The target is a band gap of 1.786 eV, within 0.070 eV, among 13 films with (010) faces that contain nitrogen. We evaluate the candidates singly with r2SCAN in the unnamed code. Each candidate already has a calculated mean nearest-neighbour distance, shown in the table.

| candidate | crystal structure | film | mean nearest-neighbour distance (Å) |
|---|---|---|---|
| Zr3TiN2(010) | Amm2 | 7.7 Å | 2.165 |
| ZrTi2N3(010) | Immm | 8.8 Å | 2.088 |
| YSc3Al2In3N9(010) | – | 7 Å, Al at the surface | 2.151 |
| TiNbCN(010) | C2/m | 4.6 Å | 2.102 |
| KCSN(010) | Pbcm | 9.9 Å | 1.706 |
| YCN(010) | C2/m | 3.7 Å | 1.604 |
| In5AsP3N(010) | Imm2 | 6.1 Å | 2.433 |
| Ga3AsN2(010) | Cmc2_1 | 8.9 Å | 1.982 |
| ZrHfTiN3(010) | Imm2 | 8.9 Å | 2.135 |
| AlGa3P2N2(010) | Cm | 8.8 Å | 2.005 |
| Sc4AlGaN6(010) | C2/m | 4.6 Å | 2.095 |
| ZrTiNbN3(010) | Imm2 | 4.4 Å | 2.145 |
| YGaIn2N4(010) | Cm | 3.6 Å | 1.954 |

The choice follows a trend in earlier results for films with (010) faces that contain nitrogen: a larger mean nearest-neighbour distance usually comes with a smaller band gap. YSc3Al2In3N9(010) comes first and gives 1.202 eV. Since the value lies below the target, we choose a smaller mean nearest-neighbour distance and calculate ZrTi2N3(010) (2.088 Å), which gives 0.000 eV. Contrary to the rule of thumb, ZrTi2N3(010) takes the value further from the target. The mean nearest-neighbour distance alone does not decide the outcome, and we continue. Since the value lies below the target, we choose a smaller mean nearest-neighbour distance and calculate KCSN(010) (1.706 Å), which gives 4.727 eV. From a linear estimate, the target lies at a mean nearest-neighbour distance of about 1.944 Å. Among the candidates left, YGaIn2N4(010) is closest with 1.954 Å, giving 1.778 eV. With this result the search finds its crystal and stops after four runs.